# Mean nearest-neighbour distance of Al3B4N7 (Cm) as a function of pressure

The pressure required for Al3B4N7 (Cm) to have a mean nearest-neighbour distance of 1.5261 Å, within a tolerance of 0.0005 Å, is found through a series of rVV10 calculations in the unnamed plane-wave code. Runs can be carried out at 0, 2, 4 and 6 GPa, and at no other setting.

The first run, at 0 GPa, gives 1.5304 Å.
Physical reasoning fixes the next step. The present value is too high, and pressure usually brings the atoms closer together, so the search continues with 2 GPa, giving 1.5264 Å.
The target of 1.5261 Å is thereby met within the tolerance, and the search ends after two runs.